Calculations with SevenNet-0 in SevenNet are used to find the pressure at which Mg2Pb (antifluorite) has a volume per atom of 25.691 Å³, within 0.200 Å³. Calculations can be performed at 0, 2, 4 and 8 GPa only.

At 0 GPa, the first run yields 27.670 Å³.

The result is too high, and because pressure lowers the volume per atom, the search moves to 4 GPa. This run gives 25.003 Å³.

The target falls between the runs at 0 GPa and 4 GPa. The next run, at 2 GPa, yields 26.163 Å³.

Between 2 GPa and 4 GPa the result passes the target of 25.691 Å³, but both values stay outside the tolerance and no further setting is available. The best result is 26.163 Å³, at 2 GPa. A straight line through the two results reaches the target at about 2.8 GPa.